For Ta2NbN3 (P-6), the biaxial strain in the (0001) plane is varied until the density equals 11.7 g/cm³ within 0.1 g/cm³. Each run is an r2SCAN calculation in VASP 6.6.1. Calculations can be carried out for -1.5, -0.75, 0, +0.75 and +1.5 % only, and at no other setting.

At 0 %, the first result is 12.0 g/cm³. Stretching a crystal usually lowers its density. With the value too high, this points to +1.5 % as the next setting. Result: 11.7 g/cm³. This is within tolerance of the target, and the search ends.